I searched for the strain along [0001] under uniaxial stress that gave Li2SnN2 (P-3m1) a birefringence of -0.301 within 0.002, calculating each setting with PBEsol in Quantum ESPRESSO. The set of settings open to calculation was 0, +0.5, +1 and +1.5 %, and nothing else.

The first run, at +1 %, gave -0.291. This was too high. With only one result I could not tell which way to move, so the second run was at 0 %, giving -0.306. The last two runs, joined by a straight line, pointed to about +0.33 %. The closest setting I could use was +0.5 %, and it gave -0.298. No setting hit the target. The results for 0 % and +0.5 %, which are neighbours among the available settings, bracketed -0.301, but neither was within the tolerance. The closest was +0.5 % at -0.298, and a straight line between the two results reaches the target at about +0.31 %.

Here are all the runs described above, in the order I ran them:

| strain (%) | birefringence, extraordinary less ordinary index |
|---|---|
| 1 | -0.291 |
| 0 | -0.306 |
| 0.5 | -0.298 |